### Finding the share of N replaced by Cl that gives GaN (wurtzite) a target lattice parameter c

For GaN (wurtzite), find the share of N replaced by Cl that gives a lattice parameter c of 5.30 Å, to within 0.04 Å. You compute each setting with r2SCAN in the unnamed plane-wave code. For this task, you pick your runs from 0, 5.56, 12.5 and 25 % and from nothing else.

You start at 12.5 % and obtain 5.40 Å. Too high, and with only one point you cannot tell the direction. The next run, at 5.56 %, gives 5.31 Å. With this result the search is complete.